### Matching a wanted volume per atom among crystals that contain aluminium

Here the question is which crystal among 11 crystals that contain aluminium reaches a volume per atom of 21.99 Å³, within 0.60 Å³. We calculate the volume per atom candidate by candidate with LDA in VASP 6.6.1. For each candidate we already know the mean atomic mass, as listed below.

| candidate | mean atomic mass (u) |
|---|---|
| Ti3Al5 (Pmmm) | 34.81 |
| AlNi (Cmmm) | 42.84 |
| GaAlAs2 (P-4m2) | 61.64 |
| La3AlP (Pm-3m) | 94.94 |
| YAlNi (P-62m) | 58.19 |
| Al3Ni5 (Cmmm) | 46.80 |
| AlPt (CsCl type) | 111.03 |
| BaAlSi (P-6m2) | 64.13 |
| AlN (P6_3mc) | 20.49 |
| AlCu3 (P6_3/mmc) | 54.41 |
| NaAl (CsCl type) | 24.99 |

Since earlier results for crystals that contain aluminium show that those with a higher mean atomic mass mostly have a larger volume per atom, we let the mean atomic mass guide our choice.

The calculation for BaAlSi, our first candidate, yields 26.35 Å³.

Because the value is above the target, we look for a lower mean atomic mass and take AlNi (42.84 u). Its result is 11.38 Å³.

From the last two results, a linear estimate gives a mean atomic mass of roughly 57.93 u. Among the candidates left, YAlNi is nearest with 58.19 u. The result is 17.05 Å³.

A straight line through the last two results puts the target at a mean atomic mass of about 71.56 u. Of the candidates left, GaAlAs2 is closest, at 61.64 u. It gives 22.30 Å³.

This matches the target of 21.99 Å³, so the search stops after four runs.